Finding a match in density of states near the Fermi level among crystals of space group P3m1 that contain platinum

Among 8 crystals of space group P3m1 that contain platinum, I looked for one with a density of states near the Fermi level of 0.21 states/eV per atom, give or take 0.02 states/eV per atom. Each candidate was calculated separately with PBEsol in FLEUR MaX-R8.1.

Here are the candidates with their known mean atomic mass:

```
candidate,mean atomic mass (u)
NiPtSi3,68
Fe2Co5Pt3,99
Fe2NiPt,91
Co3PdPt2,112
Co2NiPt,93
Al3NiPt,67
Ni3PtSiGe,79
FeNiPt,103
```

Earlier results for crystals of space group P3m1 that contain platinum show that a higher mean atomic mass mostly goes with a higher density of states near the Fermi level, so that's a useful guide for picking the next candidate. FeNiPt comes first, at 0.85 states/eV per atom. Too high. Moving to a lower mean atomic mass, the next candidate is NiPtSi3 (68 u), which gives 0.44 states/eV per atom. That's too high, so next is a crystal with a lower mean atomic mass: Al3NiPt, at 67 u. It gives 0.21 states/eV per atom. This one meets the target of 0.21 states/eV per atom, so the search ends here after three runs.